### Screening crystals that contain niobium by formation energy

There are 15 candidates, all crystals that contain niobium. The goal is a formation energy of -0.55 eV/atom, with a tolerance of 0.10 eV/atom. Calculations use LDA in Quantum ESPRESSO, one crystal at a time.

Earlier calculations give the mean nearest-neighbour distance of each candidate:

```
candidate   structure  mean nearest-neighbour distance (Å)
ZrNb5N6           R32                                2.171
Hf4Nb3           Imm2                                2.763
Li2NbSe2        P-4m2                                2.515
NbSiC2           P3m1                                1.939
NbBO4        I4_1/amd                                1.550
NbAs        rock salt                                2.592
Ti2Nb2CN3      I4/mmm                                2.131
NbAl            P-3m1                                2.793
NbWO4            Cmmm                                1.979
Nb4CN3           P3m1                                2.169
TiNbN2         P4/mmm                                2.131
Nb4P3C           P3m1                                2.411
Nb2Se5         I4/mmm                                2.414
ScNbTe4         P-6m2                                2.827
ZrHf2Nb3N6       P3m1                                2.199
```

Among crystals that contain niobium, a larger mean nearest-neighbour distance mostly goes with a higher formation energy. Earlier results show this. The choice of candidate follows it.

1. The search starts with NbAl. The result is -0.01 eV/atom.
2. The value lies above the target. A candidate with a smaller mean nearest-neighbour distance is needed. NbAs, at 2.592 Å, gives -0.29 eV/atom.
3. The linear estimate calls for a mean nearest-neighbour distance near 2.405 Å. The closest remaining candidate is Nb4P3C, with 2.411 Å. The result is -0.76 eV/atom.
4. A straight line through the last two results points to a mean nearest-neighbour distance of roughly 2.492 Å. Among those left, Li2NbSe2 is nearest with 2.515 Å. Its result is -0.60 eV/atom.

This is the crystal sought. The search ends after four runs.